Which of the films that contain cadmium has the wanted band gap?

Here the question is which of 16 films that contain cadmium reaches a band gap of 0.62 eV, within 0.08 eV. The candidates are calculated with PBEsol in Quantum ESPRESSO 7.5, one at a time. Earlier calculations already give the mean nearest-neighbour distance of each candidate, as listed in the table below.

| candidate | crystal structure | film | mean nearest-neighbour distance (Å) |
|---|---|---|---|
| InCd2CuS4(100) | I-42m | 11.3 Å | 2.366 |
| CdSnS2(110) | P4/mmm | 8.4 Å | 2.697 |
| Cd3Pd(111) | Cu3Au type | 7.2 Å | 2.853 |
| Li2CdAg4Pb(110) | – | 9 Å, Pb at the surface | 2.762 |
| Cd2Hg3(101) | – | 12 Å, Cd at the surface | 3.067 |
| CdPb4Te4S(11-20) | R3m | 6.6 Å | 2.856 |
| Cd2SeS(11-20) | R-3m | 5.9 Å | 2.689 |
| CdO(11-20) | wurtzite | 7.3 Å | 2.133 |
| Cd4HgTe5(100) | Imm2 | 9.2 Å | 2.772 |
| Cd2Pb3Te4Se(11-20) | R-3m | 8.8 Å | 2.852 |
| Zn2Cd3S5(010) | Cm | 7.9 Å | 2.357 |
| Zn4CdSe5(100) | I-4m2 | 6.1 Å | 2.425 |
| Cd2PCl(11-20) | P3m1 | 4.3 Å | 2.454 |
| Zn4CdTe5(11-20) | R3m | 8.7 Å | 2.612 |
| Cd3TeSe2(10-10) | P6_3mc | 3.8 Å | 2.604 |
| CaCdF4(100) | C2/m | 18.7 Å | 2.328 |

Earlier results for films that contain cadmium show that those with a larger mean nearest-neighbour distance mostly have a smaller band gap, and this guides the choice of candidates. First we calculate Zn4CdTe5(11-20) and obtain 1.71 eV. This is too high, so a crystal with a larger mean nearest-neighbour distance comes next: Cd2Pb3Te4Se(11-20), with 2.852 Å. It gives 0.66 eV. This crystal therefore meets the target, and the search stops after two runs.